## Reaching a chosen mean nearest-neighbour distance in TaGe2 (P6_222) by adjusting strain along [0001] under uniaxial stress

Calculations with PET-OMat-S in UPET are used to determine the strain along [0001] under uniaxial stress at which the mean nearest-neighbour distance of TaGe2 (P6_222) comes to 2.657 Å, within a tolerance of 0.004 Å. Runs can be made at -1.5, 0, +1.5 and +3 %, but not at values in between or beyond these.

Starting at 0 %, we obtain 2.680 Å. The result up to this point is too high. It is known that stretching a crystal usually moves its atoms apart, so the setting has to be shifted accordingly, and with -1.5 % the calculation gives 2.655 Å. This meets the target of 2.657 Å within the tolerance, and so the search is finished. If we interpolate between the calculated points, the value of exactly 2.657 Å corresponds to roughly -1.38 %.